For ZrHf3O8 (C222), the biaxial strain in the (010) plane is sought at which the minimum direct gap equals 4.5 eV, within 0.1 eV. Calculations with PBEsol, carried out in Quantum ESPRESSO 7.5, provide the answer. Calculations can be performed only at the following settings: -1, 0, +1 and +2 %.

The search begins at 0 %, where the value obtained is 4.3 eV. As the result is too low and its dependence on the setting is not yet known, a second run is carried out at +1 %. The value obtained is 4.2 eV.

Since the result departed further from the target, the setting is moved the other way, to −1 %, which yields 4.5 eV. The result is thus close enough to the target, and the search is complete after three runs.